### Which share of Zn replaced by Cd gives the wanted lattice parameter b for Zn2SeS (Pmn2_1)

To find the share of Zn replaced by Cd that gives Zn2SeS (Pmn2_1) a lattice parameter b of 6.84 Å (within 0.03 Å), I ran VASP 6.6.1 with PBEsol at several settings. We can only run it at 0, 25, 50, 75 and 100 %.

First I tried 75 %. The result was 7.22 Å.

That was above the target, and one run can't show the direction. A second run at 100 % gave 7.31 Å.

Wrong direction. I went to the other side, to 25 %, and got 6.86 Å.

This lies within the tolerance of the target. The search took three runs.